We have 13 crystals of space group I4/mmm and want the one whose maximum zone-centre phonon frequency without LO shift is 1642.14 cm⁻¹, give or take 60.00 cm⁻¹. Each candidate is calculated separately with PBE in CP2K. Here are the volumes per atom of the candidates, taken from calculations done before:

| candidate | volume per atom (Å³) |
|---|---|
| CoIr2Si6 | 14.679 |
| LaPd2Si2 | 18.621 |
| SrGa2Pd2 | 20.924 |
| Sc2InN3 | 12.103 |
| YC2 | 13.991 |
| Al2Mo | 15.429 |
| Ag2PdH4 | 10.984 |
| NbW2 | 16.702 |
| ReGe2 | 15.357 |
| Hf2Ag | 20.794 |
| Re2Pb | 19.259 |
| YSc2GaN4 | 12.115 |
| ZrSi3 | 16.036 |

Earlier results for crystals of space group I4/mmm show that those with a larger volume per atom mostly have a lower maximum zone-centre phonon frequency without LO shift. That is a useful guide when choosing the next candidate.

1. Starting with YSc2GaN4, the result is 507.38 cm⁻¹.
2. That is too low, so the next candidate should have a smaller volume per atom: Ag2PdH4, with 10.984 Å³. It gives 1670.66 cm⁻¹.

So this crystal is the one, found after two runs.